We determine the biaxial strain in the (010) plane at which VWO4 (P2_1/c) attains a net spin moment per atom of 0.373 μB to within 0.004 μB, using PBE in GPAW. The accessible settings are restricted to -1.6, -0.8, 0, +0.8 and +1.6 %.

A first calculation at 0 % returns 0.394 μB. The value is too high. To learn which way to move, a second run at −1.6 % is made, giving 0.338 μB. The last two results, joined by a straight line, meet the target at roughly −0.60 %. At −0.8 %, the nearest setting, the calculation yields 0.372 μB. This lies within the tolerance, and the search ends after three runs.

All runs described above are listed below in the order performed.

```
strain (%)  net moment per atom (μB)
0                              0.394
−1.6                           0.338
−0.8                           0.372
```